Search over share of Sb replaced by As for a chosen density of TiCoSb (half-Heusler)

For TiCoSb (half-Heusler), the share of Sb replaced by As giving a density of 6.849 g/cm³, to within 0.030 g/cm³, was sought through a series of calculations with PBE in VASP 6.6.1. Only the settings 0, 25, 50, 75 and 100 % were open to calculation.

Starting at 50 %, the calculation returned 7.149 g/cm³. The result was too high, and by itself it could not show the direction to take. A run at 100 % followed and gave 6.850 g/cm³. With this value inside the tolerance, the search was complete after two runs.